The question addressed here is which pressure brings the volume per atom of Ag (fcc) to 18.11 Å³, to within 0.08 Å³, and it is answered by a series of PBE calculations with the unnamed code. Only the settings -2, -1, 0, 0.9, 2.1, 4.5, 22.5 and 30 GPa are admissible in the runs, which means that the search proceeds over these values alone.

At 22.5 GPa, the starting point of the search, the result is 15.25 Å³.

As the current result is too low and pressure lowers the volume per atom, the search continues on the side this indicates, with 0 GPa. That run gives 17.85 Å³.

The linear estimate from the last two runs places the target at roughly −2.25 GPa, so the next run is made at −2 GPa, the nearest setting available. It gives 18.29 Å³.

Fitting a straight line to the last two results suggests a setting of about −1.18 GPa. The run at −1 GPa, which is closest to this estimate, gives 18.06 Å³.

This lies within the tolerance around the target of 18.11 Å³, so the search ends here after four runs.